## Determination of the pressure that sets the density of Cs2TiBr3Cl3 (R3m)

The aim is to find the pressure at which Cs2TiBr3Cl3 (R3m) has a density of 4.2 g/cm³, within 0.1 g/cm³. The density is calculated with PET-OMAD-S in UPET. Only the settings 0, 1.5, 3 and 4.5 GPa are accessible to the calculations.

The search starts at 3 GPa, which gives 4.5 g/cm³.

The current value is too high. Since pressure raises the density, the next run moves to 0 GPa, which gives 3.9 g/cm³.

A straight line through the last two runs reaches the target at about 1.5 GPa. The nearest available setting is 1.5 GPa, which gives 4.3 g/cm³.

The value is within the tolerance. The search ends.